**Control of the Fermi velocity of Hf (hcp) by the shear strain between [1-100] and [11-20]**

For Hf (hcp), we search for the shear strain between [1-100] and [11-20] that gives a Fermi velocity of 3.40 ×10⁵ m/s, within 0.01 ×10⁵ m/s, using PBEsol as implemented in the unnamed code. We compute this quantity only at 0, +2.25, +4.5 and +6.75 %.

The search begins at +2.25 %, which yields 3.49 ×10⁵ m/s. This lies above the target, and one point cannot show how the value changes, so a second run follows at +4.5 %. It gives 3.41 ×10⁵ m/s. This result lies within the tolerance, and the search ends.